Choice of the biaxial strain in the (001) plane for a given density of GeSnSeS3 (P1)

At which biaxial strain in the (001) plane does the density of GeSnSeS3 (P1) reach 3.82 g/cm³, within 0.01 g/cm³? We answer this with PBEsol calculations in Quantum ESPRESSO. Only the settings -1.5, 0, +1.5 and +3 % can be used.

A first calculation at −1.5 % yields 3.91 g/cm³. So far the value is too high. We know that stretching a crystal usually lowers its density. The search therefore moves to +1.5 % and obtains 3.82 g/cm³. This is within the tolerance, so the search ends.